### Selection among crystals that contain bromine by transverse speed of sound

The aim is to find, among 16 crystals that contain bromine, a crystal whose transverse speed of sound equals 1.0 km/s to within 0.1 km/s. Candidates are evaluated successively by PBE calculations with SIESTA. The following table gives the known mean atomic mass for all candidates.

| candidate | mean atomic mass (u) |
|---|---|
| SrCaAsBr (P4/mmm) | 70.6 |
| Li2IBr (P4/mmm) | 55.2 |
| KTlBr2 (P-3m1) | 100.8 |
| Na4Br3F (Pm-3m) | 43.8 |
| Li4IBr3 (Pm-3m) | 49.3 |
| CuAgBr2 (R3m) | 82.8 |
| NaLiBrCl (R3m) | 36.3 |
| K4H3Br (Pm-3m) | 29.9 |
| Cs4I3Br (Im-3m) | 124.0 |
| Mg4Bi2BrCl (P2/m) | 78.8 |
| Tl3Br2Cl (P-6m2) | 134.7 |
| Cs2InSbBr6 (Fm-3m) | 98.2 |
| InCdS2Br (C2/m) | 74.3 |
| Cu4Br3Cl (Pm-3m) | 66.2 |
| Mg4As2BrCl (P2/m) | 45.3 |
| Ti4P2IBr (P-6m2) | 57.5 |

As earlier results for crystals that contain bromine show, candidates whose mean atomic mass is higher usually have a transverse speed of sound that is lower. The search is steered by this trend.

For the first candidate, Li2IBr, the calculation yields 2.0 km/s.

This result is too high, so a crystal with a higher mean atomic mass is chosen next: KTlBr2, with a mean atomic mass of 100.8 u. It gives 1.2 km/s.

From a straight line through the last two results, a mean atomic mass of about 112.2 u is expected to meet the target. The remaining candidate nearest to this is Cs4I3Br, at 124.0 u, giving 1.4 km/s.

Contrary to the rule of thumb, Cs4I3Br moved the result away from the target. Evidently the mean atomic mass does not account for everything, and the search goes on. With the result too high, Tl3Br2Cl is selected for its higher mean atomic mass (134.7 u). Its calculated value is 1.0 km/s.

This crystal is therefore the one sought, and the search ends after four runs.